## Biaxial strain in the (001) plane required for a target volume per atom in Be2Si (antifluorite)

This record addresses the following question: at which biaxial strain in the (001) plane does the volume per atom of Be2Si (antifluorite) reach 11.788 Å³, within 0.009 Å³? The answer is determined by calculations with LDA in SIESTA. Calculations are available only at the following settings: -1, -0.5, 0, +0.5 and +1 %.

At 0 %, the initial calculation yields 11.755 Å³. As stretching a crystal usually gives it more volume, and the value obtained so far was too low, the search continued with +0.5 %. The result was 11.792 Å³. This is within the tolerance, and the search ends here.